A formation energy to order: choosing from crystals of space group P6_3/mmc that contain boron

Among 9 crystals of space group P6_3/mmc that contain boron, I looked for a formation energy of -0.302 eV/atom to within 0.040 eV/atom, calculating one candidate at a time with PBEsol in GPAW. Here is the mean nearest-neighbour distance of each candidate, as found in earlier calculations.

```
candidate  mean nearest-neighbour distance (Å)
VB2                                     1.8702
WB2                                     1.9460
CuSiB                                   2.1872
InGeB                                   2.4440
RuB2                                    1.9560
AuSiB                                   2.2729
InBC                                    2.0344
TaB2                                    1.9524
AgSiB                                   2.2661
```

For crystals of space group P6_3/mmc that contain boron, earlier results show a clear tendency: a larger mean nearest-neighbour distance mostly comes with a higher formation energy. I let this guide the choice.

I began with InGeB and got 0.441 eV/atom. The value is too high, so the next candidate has a smaller mean nearest-neighbour distance: CuSiB, at 2.1872 Å, giving 0.402 eV/atom. The result is above the target, so I picked WB2, whose mean nearest-neighbour distance is smaller at 1.9460 Å. It gives -0.397 eV/atom. By a straight line through the last two points, the target should lie at a mean nearest-neighbour distance near 1.9747 Å. I chose RuB2 (1.9560 Å) and got -0.302 eV/atom. With this, the search is over: this crystal is the one I was after.